The aim is the pressure at which Li2La2Ti3O10 (I4/mmm) has a band gap of 1.955 eV, within 0.020 eV. Runs with PBEsol in Quantum ESPRESSO 7.5 are used to find it. Runs are available only at 0, 4, 8, 12 and 16 GPa.

Starting at 0 GPa gives a value of 2.118 eV. With the extreme setting, the first result was too high. The search therefore continued on the one remaining side with 8 GPa, which gave 1.968 eV. With 1.968 eV at 8 GPa, the target of 1.955 eV is met after two runs.